# Finding the biaxial strain in the (001) plane that gives Si2GeSn (Pmm2) a chosen density

Here we look for the biaxial strain in the (001) plane at which the density of Si2GeSn (Pmm2) equals 4.240 g/cm³, within 0.006 g/cm³, based on PBE calculations in ABINIT 10.8.3. Runs are available only at the following settings: -2.4, -1.6, -0.8 and 0 %.

The first calculation is done at 0 % and comes out at 4.156 g/cm³.

Going to -0.8 % is the natural next step, because the value is too low and stretching a crystal usually lowers its density. The run at -0.8 % gives 4.197 g/cm³.

A linear estimate from the last two runs points to about -1.64 %. The run is made at -1.6 %, the nearest available setting, and yields 4.240 g/cm³.

That is within the tolerance of the target, so the search ends after three runs in total.